This search aimed to find, among 11 crystals that contain cadmium, one whose effective electron mass came within 0.01 mₑ of 0.07 mₑ. Each candidate was calculated in turn with PBE+D3(BJ) using CP2K 2026.2. Relaxation of the crystal structures had been carried out beforehand with PBE.

Earlier calculations had provided the band gap for every candidate. These values are given in the following table.

| candidate | band gap (eV) |
|---|---|
| CdS (P6_3mc) | 1.073 |
| MgCd4Se5 (R3m) | 0.710 |
| Ga2CdO4 (spinel) | 1.583 |
| CdAl2O4 (spinel) | 2.681 |
| Zn3CdTe2Se2 (Cmm2) | 0.616 |
| Ga2Cd3SnO8 (Cm) | 0.354 |
| Mg2Cd4Se5S (P3m1) | 0.930 |
| ZnCd3Te2Se2 (Cmm2) | 0.462 |
| Mg2Zn3CdSe5S (P3m1) | 1.037 |
| ZnCdSn2O6 (R3) | 1.051 |
| ZnCd3Te3Se (R3m) | 0.562 |

Among crystals that contain cadmium, earlier results had shown that a larger band gap was mostly accompanied by a larger effective electron mass. I used this to choose the next candidate.

1. First, Mg2Cd4Se5S was calculated, with a result of 0.11 mₑ.
2. This was too high, so a crystal with a smaller band gap was tried next: ZnCd3Te3Se, with a band gap of 0.562 eV. It gave 0.05 mₑ.
3. From the last two results, a straight line suggested a band gap of about 0.685 eV. Among those left, MgCd4Se5 was nearest at 0.710 eV, and its result was 0.08 mₑ.

The calculation for MgCd4Se5 gave 0.08 mₑ, which met the target of 0.07 mₑ after three runs.